This search varies the biaxial strain in the (11-20) plane for SiC (P6_3mc). The target minimum direct gap is 4.001 eV, within 0.010 eV. Each run is a calculation with HSE06 in the unnamed plane-wave code. Before these calculations, the structures had been relaxed with r2SCAN. The choice of setting is limited to 0, +1, +2 and +3 %.

Run 1 is at 0 %. It gives 4.127 eV. The value from the first run is too high. That run used an extreme setting, so only one direction is left. We take +1 % next. The result is 4.069 eV. A straight line through the last two runs reaches the target at about +2.2 %. The nearest available setting is +2 %. It gives 4.003 eV. This is close enough. The search stops.